For CsPbI3 (cubic perovskite), the lattice parameter a depends on the pressure. Runs with PBEsol+D3(BJ) in VASP are used to find where it equals 5.869 Å, within 0.020 Å. Calculations can be run only at the settings 0, 2, 4 and 6 GPa.

At 0 GPa, the calculation yields 6.140 Å.

The current value is too high. Since pressure usually shortens the lattice parameters, the setting should move accordingly. The next run uses 4 GPa. Its value is 5.857 Å.

The result falls within the tolerance around the target. The search is complete after two runs.